At which biaxial strain in the (0001) plane does the mean nearest-neighbour distance of ZrHf2TiSe8 (P-3m1) come to 2.6232 Å, within 0.0020 Å? Calculations with r2SCAN+D3(BJ) in VASP 6.6.1 are used to answer this. Only the following settings can be computed: -2.4, -1.2, 0, +1.2 and +2.4 %.

A first run at 0 % yields 2.6428 Å. The value so far is too high. Since stretching a crystal usually moves its atoms apart, the next setting is −2.4 %, which gives 2.6239 Å. This is within the tolerance, and the search ends here.